The task is to find, among 10 crystals of space group I-4m2, one with a maximum zone-centre phonon frequency without LO shift of 679.18 cm⁻¹ within 20.00 cm⁻¹. Candidates are calculated one by one with r2SCAN in the unnamed plane-wave code. The following table lists the mean nearest-neighbour distance for every candidate, taken from earlier calculations.

| candidate | mean nearest-neighbour distance (Å) |
|---|---|
| MgZn4S5 | 2.35 |
| HfSi2SnO8 | 1.71 |
| Al2CuAsS2 | 2.33 |
| YSc2InN4 | 2.25 |
| In5Bi2P3 | 2.66 |
| HfTiO4 | 1.98 |
| SrVNiAs2 | 2.59 |
| Al3Ga2Sb5 | 2.67 |
| Al2In3Sb5 | 2.76 |
| Mg2Zn2CdTe5 | 2.72 |

Earlier results for crystals of space group I-4m2 show that those with a larger mean nearest-neighbour distance mostly have a lower maximum zone-centre phonon frequency without LO shift. This guides the choice among the candidates.

The search starts with In5Bi2P3, which gives 293.93 cm⁻¹.

Since the value lies below the target, HfTiO4 is chosen next for its smaller mean nearest-neighbour distance of 1.98 Å. It yields 683.65 cm⁻¹.

The result lies within the tolerance, so this crystal is the one sought. The search took two runs.